**Tuning the density of states near the Fermi level of HfSi2 (Cmcm) by adjusting the thickness of a film with (001) faces**

Our target is a density of states near the Fermi level of 0.338 states/eV per atom for HfSi2 (Cmcm), within 0.005 states/eV per atom, and the setting to vary is the thickness of a film with (001) faces. Each run is a PBE calculation in CP2K. Before any of these values were calculated, the structures were relaxed using PBEsol. The calculations can only be run at a fixed set of settings, however: 3.6, 5.5, 7.3 and 9.1 Å.

Starting at 5.5 Å, we obtain 0.428 states/eV per atom.

Too high, then. Since one result says nothing about the direction of change, a further run follows at 7.3 Å, producing 0.353 states/eV per atom.

We are heading the right way but have not gone far enough, so 9.1 Å comes next. It gives 0.341 states/eV per atom.

The result is within the tolerance, so the search finishes after three runs.